Using the unnamed code with PBEsol, we search for the strain along [1-100] under uniaxial stress at which the uniaxial stress of AlGaO3 (R3c) equals -2.777 GPa within 0.400 GPa. Calculations can only be run at the following settings: -1, -0.5, +0.5 and +1 %.

The first run, at +0.5 %, gives 1.674 GPa. Our value is too high. It is known that more stretching needs more tensile stress, so the search continues with -1 %. This gives -3.473 GPa. The target lies between the results at -1 % and +0.5 %, so the next run is at -0.5 %, between the two. It gives -1.715 GPa. Between -1 % and -0.5 % the result passes through -2.777 GPa, but neither setting gives a value within the tolerance. The nearer one is -1 %, with -3.473 GPa. On a straight line between the two results, the target would sit at approximately -0.80 %.